**Searching among crystals of space group C2/m for a given shear modulus**

Candidates from a set of 11 crystals of space group C2/m are calculated in turn, with PET-OMAD-S in UPET 0.3.1, until one has a shear modulus within 5.0 GPa of 147.0 GPa.

The table lists the formation energy of each candidate, taken from earlier calculations.

| candidate | formation energy (eV/atom) |
|---|---|
| Ge7C | 0.244 |
| TaMo3N4 | −0.762 |
| YSc2N3 | −1.979 |
| AlGa2Cu3S6 | −0.500 |
| Hf2Ta5N7 | −1.338 |
| TaSb2 | −0.193 |
| Zr6Al5Ga | −0.483 |
| ZrHf2Ti2N5 | −1.925 |
| Sc5GaN6 | −1.756 |
| ZrHf4C5 | −0.994 |
| La2Al2Au6SiSn | −0.587 |

Among crystals of space group C2/m, a higher formation energy has mostly gone with a lower shear modulus in earlier results. The choice of candidates follows this.

1. The search starts with Zr6Al5Ga, which gives 50.9 GPa.
2. The result falls short of the target. The next candidate should have a lower formation energy, and Sc5GaN6, at −1.756 eV/atom, is chosen. It yields 139.6 GPa.
3. A linear estimate places the target at a formation energy of about −1.862 eV/atom. Among those not yet calculated, ZrHf2Ti2N5 comes closest with −1.925 eV/atom. It yields 147.2 GPa.

The target was 147.0 GPa. This crystal meets it within the tolerance, so the search stops here.